This example asks at which biaxial strain in the (001) plane the mean nearest-neighbour distance of Hf3Ni2Si3 (Cmcm) equals 2.4675 Å, to within 0.0020 Å. We answer it by calculations in MACE with MACE-MPA-0. Calculations are available only at the following settings: -1, 0, +1 and +2 %.

The search begins at 0 %, where the result is 2.4560 Å. The value so far is too low. Since stretching a crystal usually moves its atoms apart, the next setting should lie on the side this indicates, so we try +1 %. It gives 2.4662 Å. That is close enough to 2.4675 Å, and the search stops after two runs.